**The biaxial strain in its plane at which PtTe2 (single layer) reaches a chosen film height**

The film height of PtTe2 (single layer) depends on the biaxial strain in its plane, and the task is to find the setting at which it equals 2.76 Å within 0.01 Å. All calculations use PBEsol in VASP 6.6.1. Only the settings 0, +1, +2 and +4 % are available for the runs.

As a starting point, a run at +2 % yields 2.67 Å. This is too low, and a single run does not show which way the setting should move, so a second run is made at 0 %. It gives 2.76 Å. This result lies close enough to the target, so no further runs are needed.